**Finding the biaxial strain in the (0001) plane that gives CuI (P3m1) a chosen density**

We want to find the biaxial strain in the (0001) plane at which CuI (P3m1) has a density of 6.268 g/cm³, give or take 0.020 g/cm³. To get there we run r2SCAN+D3(BJ) calculations in VASP. The settings we can run are -2, -1, 0, +1 and +2 %, and those are the only ones available to us.

First we try 0 %. The result is 6.061 g/cm³.

Here the physics tells us where to go: stretching a crystal usually lowers its density. Our value is too low, so we step to -2 % and get 6.258 g/cm³.

That is within the tolerance, and the search stops after two runs.